Which of the crystals of space group C2/m has the wanted band gap

The target is a band gap of 2.57 eV, with a tolerance of 0.10 eV, among 10 crystals of space group C2/m. Each candidate is calculated separately with PBEsol in ABINIT 10.8.3.

Earlier calculations already provide the volume per atom of all candidates:

| candidate | volume per atom (Å³) |
|---|---|
| BaMg2BiAs | 29.8 |
| NbWMo2 | 15.9 |
| Zr2TiSnS8 | 22.0 |
| BaSn2PbS4 | 26.5 |
| Li3Al2GaO6 | 8.3 |
| Li5SbO5 | 9.7 |
| ZnBeO2 | 10.2 |
| HfTiGe2O8 | 10.4 |
| YAlInN3 | 11.7 |
| MgZnO2 | 9.5 |

In earlier results for crystals of space group C2/m, the volume per atom and the band gap mostly move in opposite directions. A larger volume per atom therefore points to a smaller band gap, and that guides the choice.

First up is Zr2TiSnS8. Its band gap comes out at 0.00 eV.

Since the value falls short, a candidate with a smaller volume per atom comes next. That is MgZnO2 (9.5 Å³), which gives 2.14 eV.

That is too low, so the next pick has a smaller volume per atom: Li3Al2GaO6, with 8.3 Å³. It gives 5.23 eV.

The closest we got was 2.14 eV for MgZnO2. Based on the computed values and the rule the search followed, the volume per atom we are looking for should lie between 8.3 Å³ and 9.5 Å³. There is no untried candidate in that range, so the search stops here.